**Lattice parameter c of SnPb3S4 (P4/mmm) as a function of share of S replaced by Bi**

Target: a lattice parameter c of 11.9705 Å ± 0.0200 Å for SnPb3S4 (P4/mmm). Parameter varied: share of S replaced by Bi. Method: PBE, CP2K 2026.2. The protocol allows calculations at 0, 6.25, 12.5 and 25 % and at no intermediate or further settings.

At 25 % the first result is 12.3933 Å.

The first run used an end setting of the range and its result was too high, so only settings on one side remain. The next is 12.5 %, which gives 12.1364 Å.

Estimate (straight line through the last two runs): about 4.4 %. Next run at 6.25 %, nearest available. Result: 12.0640 Å.

Not far enough yet. The next setting, 0 %, lies further in the same direction and returns 11.9827 Å.

With this result inside the tolerance, the search is concluded.

Each of the runs described is set out in the table that follows, in the order performed.

| share replaced (%) | c (Å) |
|---|---|
| 25 | 12.3933 |
| 12.5 | 12.1364 |
| 6.25 | 12.0640 |
| 0 | 11.9827 |